The goal is the biaxial strain in the (10-10) plane at which Si3N4 (P6_3/m) has a minimum direct gap of 4.1 eV, to within 0.1 eV. Each run uses PBEsol in GPAW 26.7.0. Calculations can be done for -2, -1, 0, +1 and +2 % and for no other setting.

At -1 %, the result is 4.5 eV. This is too high. With a single run the direction is unknown, so we test +1 % and get 4.3 eV. A linear estimate from the last two points gives about +3.0 %. We run the closest available setting, +2 %, and get 4.1 eV. This is within the tolerance. The search ends.